For AlNiCu2 (F-43m), the task is to tune the pressure until the lattice parameter a is 5.67 Å, within 0.01 Å. Each setting is calculated with PET-MAD-S 1.6 in UPET. We can run the calculation at 0, 1.5, 3 and 6 GPa, but not at settings between these values.

The first run, at 0 GPa, gives 5.71 Å.

Our current value was too high. Physics helps here: pressure usually shortens the lattice parameters. That fixes the side of the next setting, 1.5 GPa, and the run there gave 5.69 Å.

The last two runs define a straight line that crosses the target at about 3.0 GPa. At 3 GPa, the closest setting we can use, the result is 5.67 Å.

That result falls inside the tolerance, and the search ends after three runs.